The question is which thickness of a film with (11-20) faces gives Zn4TeSe2S (P3m1) a minimum direct gap of 2.9 eV, within 0.1 eV. It was answered by calculations with HSE06@PBE in GPAW. The crystal structures were relaxed beforehand with PBEsol, a different method from the one used for the values here. Bear in mind that we can only look at 4, 6, 8 and 10 Å, since those are the settings for which runs can be done here.

At 6 Å, the starting point, the result is 3.1 eV. The result lies above the target. To learn which way to move, a second run was made at 4 Å, and it gives 3.8 eV.

Since the value moved away from the target, the next run was made at 10 Å, on the other side. The result is 2.5 eV. The target lies between the results at 6 Å and 10 Å, so the next run is at 8 Å, between the two. It gives 2.9 eV. This is within the tolerance of the target, so the search stops here after four runs.